The question here is at which biaxial strain in the (110) plane the minimum direct gap of Lu2ScInN4 (I-4m2) reaches 0.43 eV, within 0.01 eV, and calculations with PBEsol in GPAW 26.7.0 are used to answer it. It should be kept in mind that the available settings are restricted to -2.25, -1.5, -0.75 and 0 %, and no calculation can be performed between or beyond them.

The first run, at 0 %, gives 0.54 eV. The search began at an end of the available settings, where the result proved too high. With every remaining option on the opposite side, the natural next step was -0.75 %, and it produced 0.49 eV. Drawing a straight line through the last two points, one expects the target near -1.65 %. The run at -1.5 %, the nearest setting to this, yields 0.43 eV. The result falls within the tolerance of the target, and the search is complete after three runs.